The goal is the pressure that brings the lattice parameter a of GeBi2Te2S2 (Imm2) to 5.5849 Å, within 0.0070 Å. We calculate with r2SCAN in the unnamed code. For this question, the data set offers runs at 0, 2, 4 and 6 GPa and nowhere else.

A first run at 4 GPa returns 5.6259 Å.

The current value is too high, and pressure usually shortens the lattice parameters. The search therefore continues with 6 GPa, where it finds 5.5811 Å.

This lies within the tolerance, so the search stops.

Interpolating between runs puts exactly 5.5849 Å at about 5.83 GPa.